## Searching crystals that contain tellurium for a given mean nearest-neighbour distance

Among 15 crystals that contain tellurium, one is sought whose mean nearest-neighbour distance is 2.7362 Å, within 0.0200 Å. Each candidate is calculated in turn, using WC in SIESTA. The candidates and their known values of mean atomic mass are shown below.

| candidate | mean atomic mass (u) |
|---|---|
| Zn6Te3Se2S (P31m) | 80.4 |
| MgCd2HgTe4 (Cm) | 120.0 |
| AlGaAg2Te4 (I-4) | 102.9 |
| Zn5HgTe3Se3 (P3m1) | 95.6 |
| BaNiTeS (Pmm2) | 88.9 |
| Cd2Hg5Te7 (R3m) | 151.5 |
| PbTe (rock salt) | 167.4 |
| ZnCd3Te2S2 (Pm) | 90.2 |
| AlGaIn2Te3Se (Immm) | 98.5 |
| ZnSiTe3 (R3c) | 95.3 |
| HgTe (rock salt) | 164.1 |
| In2TeS (Ama2) | 97.3 |
| Zn3CdTe4 (Cm) | 102.4 |
| ZnCd4Te4Se (R3m) | 110.4 |
| Be2HgTe2Se (I-4m2) | 92.1 |

The choice is guided by earlier results. For crystals that contain tellurium, those with a higher mean atomic mass mostly show a larger mean nearest-neighbour distance.

The search starts with HgTe. It gives 2.9781 Å.

This is too high. So the next candidate should have a lower mean atomic mass. It is Cd2Hg5Te7, with a mean atomic mass of 151.5 u. It gives 2.8404 Å.

The result is too high. The next candidate is MgCd2HgTe4, with a lower mean atomic mass of 120.0 u. It gives 2.8100 Å.

This lies above the target. A crystal with a lower mean atomic mass is tried next: ZnCd4Te4Se, at 110.4 u. The result is 2.6959 Å.

The search ended without a match. From the results so far and the search rule, the wanted crystal should have a mean atomic mass between 110.4 u and 120.0 u. None of the untried candidates lies in that range. The closest result was that of ZnCd4Te4Se, with 2.6959 Å.